### Screening crystals that contain rubidium for a given value of minimum direct gap

Which of 12 crystals that contain rubidium has a minimum direct gap of 4.1 eV, within 0.2 eV? The minimum direct gap is calculated with PBEsol in FLEUR, one candidate at a time. Before these calculations, the structures were relaxed with PBE. For every candidate, the mean atomic mass is known in advance. The values are as follows.

```
candidate           mean atomic mass (u)
Cs2RbBiF6 (Fm-3m)                  67.43
Cs2RbYF6 (Fm-3m)                   55.42
Cs5RbCl6 (P2/m)                    80.23
Rb2HfF6 (P-3m1)                    51.49
Cs5RbBr6 (P2/m)                   102.45
RbPbIBr2 (P4/mmm)                 115.88
RbBr (rock salt)                   82.69
RbInTe2 (I4/mcm)                  113.87
Rb2SnCl6 (Fm-3m)                   55.82
Rb2O (R-3m)                        62.31
RbSrIBr2 (P4/mmm)                  91.96
CsRbSn2I6 (P4/mmm)                121.72
```

Since earlier results for crystals that contain rubidium show that those with a higher mean atomic mass mostly have a smaller minimum direct gap, the mean atomic mass of each candidate offered a guide to where its minimum direct gap would lie.

For the first candidate, RbSrIBr2, the calculated minimum direct gap is 3.8 eV. The result is too low. Turning to a lower mean atomic mass, the next candidate is RbBr (82.69 u), which gives 4.1 eV. With this, the search has found the crystal it was looking for after two runs.